A crystal with a Young's modulus of 171.5 GPa, within 7.0 GPa, was sought among 12 crystals that contain oxygen. The Young's modulus was calculated for one candidate after another with MACE-MPA-0+D3(BJ) in MACE 0.3.16. The table below gives the volume per atom for each candidate, as obtained in earlier calculations.

| candidate | volume per atom (Å³) |
|---|---|
| NaBiO3 (R3c) | 13.422 |
| ScAlAg2O4 (P-6m2) | 12.530 |
| Hg2TeO4 (P2/c) | 19.915 |
| ZnBe6CdO8 (Imm2) | 8.990 |
| Mg2Zn3HgO6 (C2) | 12.845 |
| Al3InO6 (R3) | 9.519 |
| TiSnPb2O6 (P4/mmm) | 12.995 |
| Hf4Si3GeO16 (P-43m) | 23.768 |
| Mg4HfSiO8 (F-43m) | 10.567 |
| Pb2CO6 (C2) | 12.182 |
| LuScTa2O8 (P2) | 12.088 |
| ZrTiZn2O6 (C2/m) | 12.680 |

For crystals that contain oxygen, a larger volume per atom has been found in earlier results to go mostly with a lower Young's modulus. The choice was guided by this.

The first calculation was done for Mg4HfSiO8 and gave a Young's modulus of 187.8 GPa.

The result exceeded the target, and LuScTa2O8, whose volume per atom was 12.088 Å³, was chosen for its larger volume per atom. It gave 164.7 GPa.

This agrees with the target of 171.5 GPa within the tolerance, and the search was concluded with this crystal. In total, two runs were made.